For TiO2 (anatase), the biaxial strain in the plane normal to [001] is varied until the volume per atom reaches 11.47 Å³ within 0.02 Å³, with each run calculated by PBEsol in the unnamed code. The choice is limited to -4.24, -3.66, 0, +1.94 and +2.46 %, because runs were possible only at these settings.

We start at 0 %, which gives 11.31 Å³.

Up to this point the value was too low. It is known that stretching a crystal usually gives it more volume, so the search moved to +2.46 % and obtained 11.48 Å³. This is within the tolerance, so the search ended after two runs.